This section determines the biaxial strain in the (100) plane at which Zr2HfTiS8 (C222) attains a volume per atom of 23.509 Å³, within 0.050 Å³, using GFN1-xTB calculations carried out in tblite. Calculations are available at -1.5, 0, +1.5 and +3 % and at no other settings.

The search opens with a run at 0 %, which gives 23.172 Å³. With the current result too low, the next step follows from the fact that stretching a crystal usually gives it more volume. That step is +1.5 %, and its value is 23.517 Å³. This lies within the tolerance of the target, and the search ends after two runs. Exactly 23.509 Å³ would, by interpolation, correspond to roughly +1.47 %.